We search 8 crystals of space group Pbam for a minimum direct gap of 1.7 eV, allowing 0.1 eV. One candidate at a time is calculated with r2SCAN in the unnamed code.

Before the search, the formation energy of each candidate is known from previous calculations, as listed below.

| candidate | formation energy (eV/atom) |
|---|---|
| Nb2Se5 | -0.56 |
| Ta2O5 | -2.97 |
| Nb2O5 | -2.80 |
| Ca2SnO4 | -2.73 |
| Mg2SnO4 | -2.47 |
| Zn2SiO4 | -2.09 |
| HfCd2O4 | -2.30 |
| Cd2SiO4 | -1.87 |

Earlier results hold a useful trend for crystals of space group Pbam. Their minimum direct gaps mostly fall as their formation energies rise, so a higher formation energy points to a smaller minimum direct gap, and this guides the choice.

The first candidate is Mg2SnO4, with a minimum direct gap of 3.7 eV.

Too high, so we move to a higher formation energy. For Nb2Se5, with -0.56 eV/atom, the result is 0.3 eV.

The value falls short of the target. A crystal with a lower formation energy is next, Zn2SiO4 with -2.09 eV/atom, and it gives 3.1 eV.

This is too high, so the next candidate has a higher formation energy: Cd2SiO4, at -1.87 eV/atom. It gives 1.7 eV.

Its value matches the target of 1.7 eV within the tolerance, so this is the crystal we were looking for.